For CaF2 (fluorite), the question is which share of Ca replaced by Mg brings the density to 3.29 g/cm³ within 0.01 g/cm³. Calculations with PBEsol in VASP 6.6.1 were used to find out. Only a fixed set of settings was available for the calculations, namely 0, 25, 50, 75 and 100 %, so the answer has to be one of these.

Starting at 75 % gives a value of 3.39 g/cm³. The result is too high, and a second point is needed to know which way to go. At 100 % the value is 3.47 g/cm³.

The last two runs, joined by a straight line, point to about 44 %. At 50 %, the closest setting to that, the value is 3.34 g/cm³. A straight line through the last two runs reaches the target at about 31 %. The nearest available setting is 25 %, which gives 3.29 g/cm³. This is close enough to 3.29 g/cm³ to meet the tolerance, and so the search ended.